Out of 15 crystals of the NiAs type, the aim was to find one with a density of 4.819 g/cm³, allowing 0.300 g/cm³. Candidates were calculated one after another with MACE-MPA-0 in MACE 0.3.16.

We already had the mean atomic mass for all candidates, as shown in the table.

```
candidate	mean atomic mass (u)
CoPd	82.7
ZrC	51.6
PbTe	167.4
LaH	70.0
CdTe	120.0
PtSn	156.9
LaP	84.9
IrSn	155.5
GaSe	74.3
ScTe	86.3
NiSe	68.8
GaAs	72.3
LiB	8.9
YTe	108.3
SiGe	50.4
```

Earlier data on crystals of the NiAs type showed a higher mean atomic mass mostly paired with a higher density. The next candidate was chosen with this in mind.

The first candidate was ZrC, whose density came out as 6.606 g/cm³. The last value exceeded the target, so LiB, with its lower mean atomic mass of 8.9 u, was calculated next, giving 1.360 g/cm³. A straight line through the last two results put the target at a mean atomic mass of about 37.1 u. Of the remaining candidates, SiGe came nearest, at 50.4 u, and gave 4.550 g/cm³. This crystal met the target within the tolerance, and the search ended after three runs.